Which of 15 crystals of space group P-3m1 that contain silicon has a transverse speed of sound of 2.661 km/s, within 0.050 km/s? We calculate the transverse speed of sound for one candidate at a time with PET-OMat-S in UPET 0.3.1.

The mean atomic mass of every candidate is already known and is listed below.

| candidate | mean atomic mass (u) |
|---|---|
| Ta4V6SiPb | 105.4 |
| Ni7IrSi4 | 59.6 |
| BaSi2 | 64.5 |
| Co2RuSi6 | 43.0 |
| FeCo2Si6 | 38.0 |
| Ta4V6GaSi | 93.9 |
| Ba2EuSi6 | 66.1 |
| ZrSi2N3 | 31.6 |
| CoNi7Si4 | 48.5 |
| Ni2RuSi6 | 43.0 |
| Al2PdSi2 | 43.3 |
| CoIr2Si6 | 68.0 |
| Cr2Co2SiGe | 53.8 |
| CoPtRuSi6 | 58.2 |
| Co2PdSi6 | 43.6 |

The search is guided by earlier results for crystals of space group P-3m1 that contain silicon: where the mean atomic mass is higher, the transverse speed of sound is mostly lower.

The first candidate is Co2PdSi6. Its transverse speed of sound comes out as 2.966 km/s.

We need a lower value and therefore a higher mean atomic mass. The next candidate, Cr2Co2SiGe (53.8 u), yields 2.808 km/s.

The last two results, joined by a straight line, point to a mean atomic mass near 63.3 u. Running BaSi2, whose mean atomic mass of 64.5 u is the nearest among those left, gives 2.671 km/s.

The result matches the target of 2.661 km/s, so this is the crystal sought. The search ends after three runs.